Among 10 crystals that contain indium, I searched for one whose mean nearest-neighbour distance is 2.64 Å to within 0.02 Å. Each candidate was calculated separately with PBE in VASP.

I list the candidates with their mean atomic mass, which was available before the search.

```
candidate           mean atomic mass (u)
InCu (P3m1)                         89.2
AlIn2N3 (P-3m1)                     49.8
InNi4Si (P-6m2)                     62.9
GaInBi2 (P3m1)                     150.6
Mn6AlIn (Pm-3)                      58.9
Mn3InN (Pm-3m)                      58.7
InGe2N (P6_3/mmc)                   68.5
GaInAs2N4 (P3m1)                    48.8
Sr2TaInO6 (P4/mmm)                  56.7
Al2GaIn2P5 (Cm)                     50.8
```

To choose among the candidates, I rely on earlier results for crystals that contain indium, which show that those with a higher mean atomic mass mostly have a larger mean nearest-neighbour distance.

1. My first calculation was for GaInBi2. It gave 2.84 Å.
2. The result is above the target. Next came InCu, with a lower mean atomic mass of 89.2 u, which gave 2.64 Å.

This is the crystal the search was meant to find, and no further candidates need checking.